**Screening films that contain nitrogen to match a target minimum direct gap**

Which of 13 films that contain nitrogen had a minimum direct gap of 1.8 eV, within 0.1 eV? To find out, we calculated the minimum direct gap of one candidate at a time, using rev-vdW-DF2 in CP2K.

The mean nearest-neighbour distance of each candidate was already known from earlier calculations. We listed these values in the table below.

```
candidate	crystal structure	film	mean nearest-neighbour distance (Å)
Al5B5Sb2N8(11-20)	–	7 Å, Sb at the surface	1.69
YSc3Al2In3N9(010)	–	7 Å, Al at the surface	2.18
AlBN2(11-20)	–	7 Å, N at the surface	1.60
YSc2In2N5(110)	C2/m	9.4 Å	2.16
YScInN3(010)	–	7 Å, Y at the surface	2.29
Al5B5As2N8(11-20)	–	7 Å, As at the surface	1.67
InBSbN(11-20)	P3m1	3.6 Å	1.80
AlGaAsN(11-20)	P3m1	3.6 Å	1.98
YIn2N3(010)	Immm	9.6 Å	2.34
Al5B5P2N8(11-20)	–	7 Å, P at the surface	1.65
YSc3Ga2In3N9(010)	–	7 Å, Ga at the surface	2.22
Lu2YSc3In3N9(010)	–	7 Å, Lu at the surface	2.28
ScN(001)	rock salt	6.8 Å	2.19
```

Among films that contain nitrogen, a larger mean nearest-neighbour distance had mostly gone together with a smaller minimum direct gap in earlier results. This pattern helped us decide which candidate to try.

Our first calculation was for Al5B5As2N8(11-20), which gave 1.6 eV.

Since the value was too low, the next candidate needed a smaller mean nearest-neighbour distance. We took AlBN2(11-20) (1.60 Å), which gave 2.4 eV.

We drew a straight line through the last two results. It reached the target at a mean nearest-neighbour distance of about 1.65 Å, so we took Al5B5P2N8(11-20), the closest remaining candidate at 1.65 Å. It gave 1.8 eV.

The value lay within the tolerance, so this crystal was the one, and the search was complete after three runs.